Of 10 crystals of space group I4/mcm, one was sought with a formation energy of -0.2083 eV/atom, within 0.0400 eV/atom. The formation energy was calculated candidate by candidate, using SevenNet-l3i5 in SevenNet.

Earlier calculations had given the mean nearest-neighbour distance for every candidate. These values are listed below.

```
candidate  mean nearest-neighbour distance (Å)
RbO3                                    1.7905
RuPbO3                                  2.1313
CuBi2                                   2.9835
WP2                                     2.3128
SrRuO3                                  2.1231
AlTlH4                                  1.9082
InRuSn4                                 2.9086
NaO3                                    1.6741
WSb2                                    2.8903
KO3                                     1.7559
```

The next candidate was chosen using earlier results for crystals of space group I4/mcm, in which a larger mean nearest-neighbour distance mostly came with a higher formation energy. Run 1 was on AlTlH4. The formation energy came to 0.1249 eV/atom. Result too high. Moved to a smaller mean nearest-neighbour distance with KO3 (1.7559 Å): -0.6471 eV/atom. Fitting a straight line to the last two results pointed to a mean nearest-neighbour distance of about 1.8425 Å. Next was RbO3, with 1.7905 Å, the nearest available. Result: -0.6428 eV/atom. Stopped the search after three runs. The results and the search rule placed the mean nearest-neighbour distance of the wanted crystal between 1.7905 Å and 1.9082 Å. No remaining candidate had a mean nearest-neighbour distance in that range. The closest was AlTlH4, with 0.1249 eV/atom.